For HfO2 (P4_2/nmc), we search for the biaxial strain in the (001) plane that gives a band gap of 4.45 eV within 0.01 eV. The calculations use WC in Elk 10.4.9. The crystal structures come from an earlier relaxation with PBEsol. Calculations are possible at 0, +0.5, +1 and +1.5 % and at no intermediate or further settings.

We start at 0 % and obtain 4.55 eV. A first result above the target at the outermost setting leaves only one direction open. The search therefore turns to +0.5 % and finds 4.53 eV. We move further in the same direction, to +1 %, since the last step falls short. This yields 4.45 eV. This meets the target: at +1 %, the result is 4.45 eV, after three runs in total.

The following table summarises all of these runs in the sequence in which they are carried out.

```
strain (%)  band gap (eV)
0                    4.55
0.5                  4.53
1                    4.45
```